Finding the strain along [100] under uniaxial stress that gives LiMnRhO4 (Imma) the wanted mean nearest-neighbour distance

We want to find the strain along [100] under uniaxial stress at which LiMnRhO4 (Imma) has a mean nearest-neighbour distance of 1.9714 Å, give or take 0.0007 Å. To find it, we run PET-OMat-S in UPET. The set of possible runs is limited to -2, -1, 0, +1 and +2 %.

So first we try +1 %. That gives 1.9781 Å.

The value so far is too high. We know that stretching a crystal usually moves its atoms apart, so the next setting should lie on the side that corrects this. That points to -1 %, which gives 1.9711 Å.

Since this is within the tolerance of the target value, there is no need for another run.